Which of 13 crystals of four elements has a density of 4.4 g/cm³, within 0.1 g/cm³? The density is calculated with rVV10 in the unnamed plane-wave code, one candidate at a time.

To guide the search, we use the mean atomic mass of each candidate, which is already available:

```json
[
  {"candidate": "ZrHfTi2S8 (P-1)", "mean atomic mass (u)": 51.8},
  {"candidate": "Zr4Ti4ZnAg3 (I4mm)", "mean atomic mass (u)": 78.8},
  {"candidate": "GeSb2Te3S (Cm)", "mean atomic mass (u)": 104.4},
  {"candidate": "Hf2TiSe4S2 (C2/m)", "mean atomic mass (u)": 87.2},
  {"candidate": "Ga3GeSbSe7 (P3m1)", "mean atomic mass (u)": 79.7},
  {"candidate": "TaNbPdSe6 (Cm)", "mean atomic mass (u)": 94.9},
  {"candidate": "ZrTiSe3S3 (Pm)", "mean atomic mass (u)": 59.0},
  {"candidate": "TiPtMo2Te8 (Pmm2)", "mean atomic mass (u)": 121.3},
  {"candidate": "ZrSi4Ge2C3 (P3m1)", "mean atomic mass (u)": 38.5},
  {"candidate": "Ge2BiSbS5 (R3m)", "mean atomic mass (u)": 70.7},
  {"candidate": "Sc2TeSeS (Cm)", "mean atomic mass (u)": 65.7},
  {"candidate": "ZrHf2Se5S (P3m1)", "mean atomic mass (u)": 97.2},
  {"candidate": "ReW3Te4Se4 (P3m1)", "mean atomic mass (u)": 130.3}
]
```

Among crystals of four elements, a higher mean atomic mass mostly goes with a higher density, according to earlier results. This helps us choose the next candidate. Starting with TiPtMo2Te8, we find a density of 7.5 g/cm³. Since the value is too high, we look for a lower mean atomic mass. Sc2TeSeS, at 65.7 u, gives 4.3 g/cm³. Since this crystal meets the target, the search is finished after two runs.